**Locating a given elastic constant C33 among crystals of space group P-3m1**

Among 13 crystals of space group P-3m1, a crystal with an elastic constant C33 of 476.7 GPa, to within 20.0 GPa, was sought. Candidates were calculated one after another with MACE-MPA-0, using MACE. The table below gives the mean nearest-neighbour distance of every candidate, as known from previous calculations.

| candidate | mean nearest-neighbour distance (Å) |
|---|---|
| CdPb2S3 | 2.88 |
| CuPtS2 | 2.51 |
| Cs2GaAgCl6 | 2.70 |
| Co2Cu | 2.48 |
| AlGa2N3 | 2.09 |
| CrFeP2 | 2.27 |
| Ba2Li2Mg2O5 | 2.28 |
| YScIn2O6 | 2.15 |
| HfCrN2 | 2.18 |
| HfV2O6 | 2.04 |
| Mg2Cd4Se3S3 | 2.75 |
| Li6NCl3 | 2.27 |
| WMo3N4 | 2.16 |

Earlier results for crystals of space group P-3m1 showed that those with a larger mean nearest-neighbour distance mostly had a lower elastic constant C33, and this guided the choice of candidates.

Starting with CrFeP2, the calculation gave 342.9 GPa.

The value lay below the target, so the search moved to a smaller mean nearest-neighbour distance. For AlGa2N3, with 2.09 Å, the calculation gave 485.1 GPa.

This crystal satisfied the requirement of 476.7 GPa, and the search closed after two runs.